We have 12 crystals of space group P-1 and want the one whose formation energy is -2.222 eV/atom, give or take 0.070 eV/atom. Each candidate is calculated separately with PBEsol in GPAW. From earlier calculations we already know the mean nearest-neighbour distance of each candidate:

| candidate | mean nearest-neighbour distance (Å) |
|---|---|
| SiGe2SnO8 | 1.8502 |
| Tl2SiSe3 | 2.5422 |
| W3Mo | 2.7239 |
| SrCaMg2O8 | 1.7218 |
| V2O5 | 1.6683 |
| Fe2SbAsS2 | 2.2631 |
| Na4TiO4 | 2.0518 |
| Cs2SiTe4 | 2.8672 |
| Hf4ZnAl2Ga4Ag | 2.7285 |
| Pb8Te6SeS | 3.0908 |
| Pd3PtSe4S4 | 2.2935 |
| PdPtAs4 | 2.4246 |

A rule of thumb from earlier work on crystals of space group P-1: where the mean nearest-neighbour distance is larger, the formation energy is mostly higher. This guides the choice here.

Starting with SiGe2SnO8, the result is -1.946 eV/atom.

To bring the value down, the next candidate needs a smaller mean nearest-neighbour distance. That is SrCaMg2O8, with 1.7218 Å, which gives -1.830 eV/atom.

Contrary to the rule of thumb, SrCaMg2O8 ends up further from the target, so other things besides the mean nearest-neighbour distance matter. To bring the value down, the next candidate needs a smaller mean nearest-neighbour distance. That is V2O5, with 1.6683 Å, which gives -2.224 eV/atom.

So this crystal is the one, found after three runs.